Which pressure brings the lattice parameter a of CuSe (P6_3/mmc) to 3.8514 Å, within 0.0050 Å, was established by successive PET-OMAD-S calculations with UPET 0.3.1. Only the settings 0, 3, 6 and 9 GPa can be examined, as the runs are restricted to these values.

The search begins at 3 GPa, where the value is 3.9128 Å. It is known that pressure usually shortens the lattice parameters. As the result so far was too high, the search continued with 6 GPa, yielding 3.8782 Å. According to a linear estimate from the last two runs, the target lies near 8.3 GPa. At 9 GPa, the nearest setting available, the calculation yields 3.8491 Å. That result falls within the tolerance, which brought the search to an end.